**Biaxial strain in the (100) plane required for a target mean nearest-neighbour distance in SiSn3O8 (Cmmm)**

The question addressed is at which biaxial strain in the (100) plane the mean nearest-neighbour distance of SiSn3O8 (Cmmm) comes to 1.935 Å, within 0.001 Å. It is answered with PBE calculations in GPAW 26.7.0. Runs are possible only at the following settings: 0, +1, +2 and +3 %.

A value of 1.929 Å results from the initial run at 0 %.

The value obtained so far is too low. Since stretching a crystal usually moves its atoms apart, +1 % was run next, and 1.935 Å was obtained. With this, 1.935 Å is reached within the tolerance, and no further setting is tried.